My aim was to find the biaxial strain in the (0001) plane for which the strain normal to the plane of MgZn3O4 (P3m1) comes to −1.55 % with an accuracy of 0.10 %. I did this with rigid-ion Morse in LAMMPS. Only -1, -0.5, +0.5 and +1 % could be used as settings in my runs.

I started at +0.5 % and got −0.71 %. The value so far was too high. Since a crystal that is stretched in a plane usually gets thinner across it, I moved to +1 %, which gave −1.50 %. Because this result is within the tolerance of the target, I did not need any further runs.